Among 16 crystals that contain tin, I looked for one with a longitudinal speed of sound of 5.2 km/s, give or take 0.1 km/s. Each candidate was calculated separately with PET-OMat-S in UPET. Earlier calculations give the following mean nearest-neighbour distance for the candidates:

```
candidate,structure,mean nearest-neighbour distance (Å)
Si5Ge5Sn2,P3m1,2.448
LuPtSn2,P4/mmm,3.112
PtSnS4,P-4m2,2.464
Cd2GeSnAs4,P1,2.550
KSnAs,P6_3mc,2.953
Mg2GeSnN4,Pc,1.985
GaCu4Ag2Sn,Amm2,2.624
MnSnO3,R3c,2.087
Mg2SnO4,Pbam,2.056
Ni6MoSn,P2_1/m,2.515
VSn3S8,R-3m,2.489
LiMgSn,half-Heusler,2.773
Ag2PdSn,P3m1,2.803
MgSnS2,P4/mmm,2.796
Ge7Sn3,R3m,2.576
SrAlSn,P-6m2,2.963
```

For crystals that contain tin, earlier results suggest that those with a larger mean nearest-neighbour distance mostly have a lower longitudinal speed of sound. That helps narrow down which candidate to try. I started with SrAlSn, which gives 4.2 km/s. The value falls short, so the search moves to a smaller mean nearest-neighbour distance. LiMgSn, with 2.773 Å, comes out at 4.0 km/s. LiMgSn went in the opposite direction to what the mean nearest-neighbour distance suggested, so the mean nearest-neighbour distance is only a rough guide. Since the result is below the target, I picked a crystal with a smaller mean nearest-neighbour distance, Si5Ge5Sn2 with 2.448 Å, and got 5.3 km/s. It's within the tolerance, so this is the one. Total: three runs.